The aim is to find, among 12 crystals that contain carbon, one with a minimum direct gap of 3.450 eV, to within 0.100 eV. Candidates are calculated one after another with PBEsol+D3(BJ), using GPAW.

The mean nearest-neighbour distance of each candidate is known from earlier calculations:

```
candidate     structure  mean nearest-neighbour distance (Å)
SiC            wurtzite                                 1.88
GeC                P3m1                                 1.97
SiC         zinc blende                                 1.88
LiInC      half-Heusler                                 2.29
GePbC2            P-4m2                                 2.06
LiGaC      half-Heusler                                 2.14
GeC         zinc blende                                 1.97
SiC                P3m1                                 1.88
GeSiC2            P-4m2                                 1.91
SnC              P6_3mc                                 2.16
CO2               Fd-3m                                 1.37
LiC            I4_1/acd                                 1.72
```

For crystals that contain carbon, earlier results suggest that mean nearest-neighbour distance and minimum direct gap move in opposite directions: a larger mean nearest-neighbour distance usually means a smaller minimum direct gap. This is how the candidates are chosen. Candidate 1 is CO2. The calculation gives 3.991 eV. The result is too high. We move to a crystal with a larger mean nearest-neighbour distance, LiC (1.72 Å), which gives 3.390 eV. That matches the target 3.450 eV within the tolerance, and the search ends after two runs.